Of 10 crystals of space group Pm, I want the one whose density is 8.62 g/cm³, within 0.20 g/cm³. Calculations with PBEsol in the unnamed code are done for one candidate at a time. The mean atomic mass of each candidate is already known and is listed below.

| candidate | mean atomic mass (u) |
|---|---|
| Ni5Pt2IrSi8 | 68.8 |
| Ga7InAs8 | 75.1 |
| Ni2CuAg3Sn2 | 92.7 |
| Ag2AuSn | 132.9 |
| Ni8Si7Ge | 46.2 |
| In2AsP | 83.9 |
| HfTi2NiSi4 | 55.7 |
| Al2GaIn | 59.6 |
| Hf3PtSi4 | 105.4 |
| Zr3Si3N8 | 33.6 |

For crystals of space group Pm, earlier results suggest that a higher mean atomic mass mostly goes with a higher density, and the choice of candidates follows this.

The first candidate is Al2GaIn, and its density comes out as 5.17 g/cm³.

That is too low, so the next candidate should have a higher mean atomic mass: Ni2CuAg3Sn2, with 92.7 u. It gives 9.99 g/cm³.

The last two results, on a straight line, call for a mean atomic mass near 83.3 u. In2AsP comes closest with 83.9 u and gives 5.21 g/cm³.

Summary after three runs: the search found no crystal. With 8.62 g/cm³ as the target, the search rule and the results in hand place the wanted mean atomic mass between 83.9 u and 92.7 u, and no remaining candidate has a value there. The closest result was 9.99 g/cm³, for Ni2CuAg3Sn2.